Target: a band gap of 0.219 eV for Ge2Bi2Te5 (Cm), to within 0.006 eV, by varying the biaxial strain in the (010) plane. Calculations were done with optB88-vdW in CP2K 2026.2. The settings open to us are limited to 0, +1, +2 and +3 %.

Starting at 0 %, we obtain 0.193 eV. The opening run used the end setting and fell short. Only one side of the range is left to try, so the next run uses +2 %, giving 0.265 eV.

Drawing a straight line through the last two results suggests about +0.7 %. The nearest setting we can use is +1 %, giving 0.219 eV. Close enough to 0.219 eV, so the search is complete.